Locating a target substitution energy among point defects in crystals that contain lithium

To find a crystal among 14 point defects in crystals that contain lithium whose substitution energy is −1.3 eV, within 0.3 eV, we run r2SCAN+rVV10 calculations in the unnamed code for one candidate at a time. The table below lists the change in volume per atom of each candidate, taken from earlier calculations.

```
candidate  crystal structure                                                              defect  change in volume (%)
LiNiCu2               P4/mmm                                          Ga-doped, cell of 32 atoms                 0.634
Li2GeO3               Cmc2_1                                          Si-doped, cell of 36 atoms                −1.252
Li5Al4                  C2/m                                          Zn-doped, cell of 72 atoms                −0.408
LiNbO2              P6_3/mmc                                          Br-doped, cell of 32 atoms                26.560
Li2TiF6             P4_2/mnm                                          Bi-doped, cell of 36 atoms                 4.397
LiCl                    Immm  S-doped, +1.5% biaxial strain in the (110) plane, cell of 54 atoms                −0.333
LiLa2FeO6                R-3                                          Ru-doped, cell of 40 atoms                 2.009
Li7Pb2                  Cmmm                                          Sb-doped, cell of 36 atoms                −0.516
LiO                 P6_3/mmc                                          Ca-doped, cell of 72 atoms                 3.428
BaLiP                  P-62m                                           C-doped, cell of 27 atoms                −0.896
Li2O                    Pnma                                          Cd-doped, cell of 48 atoms                 6.710
LiNbO3                   R3c                                          Ag-doped, cell of 40 atoms                 3.034
CsLiMoO4               F-43m                                          Mg-doped, cell of 28 atoms                 2.461
LiTaO3                   R3c                                          Sc-doped, cell of 40 atoms                 2.566
```

In earlier results for point defects in crystals that contain lithium, the change in volume per atom and the substitution energy mostly rise together, those with a larger change in volume per atom having a higher substitution energy. We follow this trend in choosing.

We begin with Cd-doped Li2O, which gives 5.0 eV.

Since the result is too high, we move to Si-doped Li2GeO3, whose change in volume per atom of −1.252 % is smaller. Its result is −3.6 eV.

Joining the two most recent results by a straight line, the target should lie at a change in volume per atom of roughly 0.877 %. We therefore try Ga-doped LiNiCu2 (0.634 %) and obtain −1.3 eV.

This settles the question: Ga-doped LiNiCu2 gives −1.3 eV, close enough to −1.3 eV, after three runs.